Search over pressure for a wanted change in volume per atom in ZrN (rock salt)

Which pressure brings the change in volume per atom of ZrN (rock salt) to −1.1 % within 0.1 %? PBEsol runs in GPAW 26.7.0 decide it. Runs are possible only at 2, 4, 6 and 8 GPa.

First run at 6 GPa: −2.1 %.

Too low, and the direction is not yet known, so a second run at 4 GPa: −1.4 %.

Right direction, not far enough. Next 2 GPa: −0.7 %.

2 GPa and 4 GPa are neighbouring settings, and the target of −1.1 % falls between their results, yet neither result is within tolerance. The search ends without a match. The closest result is −1.4 %, for 4 GPa. Linear interpolation puts the target at about 3.1 GPa.